This entry determines, by HSE06 calculations in VASP 6.6.1, the share of Ga replaced by Al at which Ga2In3P5 (I-4m2) attains a band gap of 1.865 eV within 0.020 eV. For this question I am restricted to runs at 0, 25, 50, 75 and 100 %.

At 75 % the result is 2.052 eV. Too high. To find the direction I need a second point, and at 100 % I obtain 2.059 eV. The last step went the wrong way, so I turn to 50 %, on the other side. It gives 2.001 eV. That moved toward the target without reaching it. I continue in the same direction to 25 % and get 1.853 eV. The result falls inside the tolerance, and I stop the search at this point.